For AlPd (CsCl type), which pressure gives a Fermi velocity of 10.71 ×10⁵ m/s, within 0.01 ×10⁵ m/s? I find out by running rSCAN calculations in GPAW 26.7.0. Runs are available at 0, 5, 10 and 20 GPa and at no other setting.

Starting at 10 GPa, I obtain 10.60 ×10⁵ m/s.

The result falls short of the target, and a single run gives no direction. I therefore try 20 GPa, which yields 10.71 ×10⁵ m/s.

Close enough: the search finishes here, after two runs in total.